# Search for a chosen maximum zone-centre phonon frequency without LO shift among crystals that contain copper

A maximum zone-centre phonon frequency without LO shift of 626 cm⁻¹, within 80 cm⁻¹, is sought among 10 crystals that contain copper. Candidates are calculated one after another with MACE-MPA-0+D3(BJ) in MACE.

The mean atomic mass is already available for each candidate. It is shown in the table.

```
candidate	structure	mean atomic mass (u)
NbCu3Te3Se	R3m	93.16
CuPH2O2	C2/m	21.42
GaCuS2	R-3m	49.35
VCu3S4	P-43m	46.23
AlGaCu2O4	C2/m	35.97
LiCuO	I4/mmm	28.83
YAl2Cu3O6	C2/m	35.79
RbCuH2O2	C2	30.50
CuSbPBr	P3m1	74.05
InCuSeS	Cc	72.35
```

Earlier results for crystals that contain copper show that those with a higher mean atomic mass mostly have a lower maximum zone-centre phonon frequency without LO shift. This trend guided the choice of candidates.

The search begins with NbCu3Te3Se, which gives 287 cm⁻¹.

This falls short of the target. CuSbPBr is chosen next, since its mean atomic mass of 74.05 u is lower. The result is 232 cm⁻¹.

For CuSbPBr, the value went the wrong way. So the mean atomic mass alone does not decide the result. The search goes on. As the result was below the target, the next candidate needed a lower mean atomic mass. InCuSeS, with 72.35 u, gave 306 cm⁻¹.

The value is too low. The search moves to a lower mean atomic mass. VCu3S4, with 46.23 u, gives 427 cm⁻¹.

The result is below the target. So the next candidate has a lower mean atomic mass: AlGaCu2O4, at 35.97 u. It gives 695 cm⁻¹.

This crystal is the one sought. The search needed five runs in total.